## Screening crystals of space group Cm that contain silicon by density

The question is which of 11 crystals of space group Cm that contain silicon has a density of 9.85 g/cm³, to within 0.30 g/cm³. The density is calculated for one candidate at a time with UPET 0.3.1 at the PET-OMat-S level.

The candidates, together with their mean atomic mass, already known, are set out below.

| candidate | mean atomic mass (u) |
|---|---|
| Si5Sn3 | 62.1 |
| Hf2CoNiPt2Si4 | 97.7 |
| Si8Ge3C5 | 31.4 |
| Si3SnPbC3 | 55.8 |
| W2SiGe3 | 102.3 |
| Si9C | 26.5 |
| Si4Ge3SnC2 | 47.3 |
| Si3GeSnC | 47.9 |
| Si5C3 | 22.1 |
| Pt3Ir5Si8 | 110.7 |
| Co4Ni2PtIrSi8 | 60.3 |

In earlier results for crystals of space group Cm that contain silicon, the mean atomic masses and densities have mostly risen together, a higher mean atomic mass usually meaning a higher density. The selection follows this pattern.

The calculation for Si5Sn3, the first candidate, yields 4.04 g/cm³. Being too low, the result points towards a higher mean atomic mass. The choice falls on Pt3Ir5Si8 (110.7 u), which gives 12.38 g/cm³. Of the candidates not yet calculated, Hf2CoNiPt2Si4, with a mean atomic mass of 97.7 u, lies nearest to the linear estimate of 96.0 u. It gives 11.04 g/cm³. No crystal meeting the target of 9.85 g/cm³ was found. On the basis of the results and of the rule by which candidates were chosen, its mean atomic mass ought to lie between 62.1 u and 97.7 u. None of the untried candidates falls there, and the closest result, that of Hf2CoNiPt2Si4, was 11.04 g/cm³.